Elastic constant C13 among crystals of space group P4/mmm

Goal: find, among 9 crystals of space group P4/mmm, a crystal whose elastic constant C13 is within 5.00 GPa of 61.06 GPa. The elastic constant C13 of each candidate is calculated separately with MACE-MPA-0 in MACE. Values of formation energy from earlier calculations are available for all candidates and are shown in the following table.

| candidate | formation energy (eV/atom) |
|---|---|
| V13Ni3 | −0.0656 |
| Ba3CaSb2O | −1.1905 |
| Ta2FeRu | −0.2648 |
| SrHfZn2 | −0.0967 |
| CoPtSn4 | −0.2765 |
| CoCu9Pt2 | −0.0379 |
| ZnAlNi6C2 | −0.1526 |
| Mn2Ni9Pt | −0.0956 |
| HfTaGe2 | −0.2786 |

Within crystals of space group P4/mmm, earlier results link a higher formation energy to a higher elastic constant C13 in most cases. Candidates are chosen with this in mind.

1. We start with ZnAlNi6C2: 110.49 GPa.
2. The result exceeds the target. Moving to a lower formation energy, we take HfTaGe2 (−0.2786 eV/atom), which gives 46.44 GPa.
3. A linear estimate from the last two results points to a formation energy near −0.2498 eV/atom. The closest remaining candidate is Ta2FeRu, at −0.2648 eV/atom, with 200.07 GPa.
4. That is too high, so a crystal with a lower formation energy comes next: CoPtSn4, with a formation energy of −0.2765 eV/atom. It gives 60.81 GPa.

This crystal meets the target of 61.06 GPa, and the search stops here.